Search for InCuO2 (P6_3/mmc): at what strain along [0001] under uniaxial stress is the band gap equal to 0.28 eV, within 0.01 eV? Each run is a PBEsol calculation in Quantum ESPRESSO. Runs are available only at 0, +1, +2 and +3 %.

The first run is at 0 %. It gives 0.34 eV. Since the first value was too high and came from an end setting, the search can only move one way. It moves to +2 %, which gives 0.22 eV. A straight line through the last two runs reaches the target at about +1.0 %. The nearest setting available is +1 %. It gives 0.28 eV. This is within the tolerance. The search ends.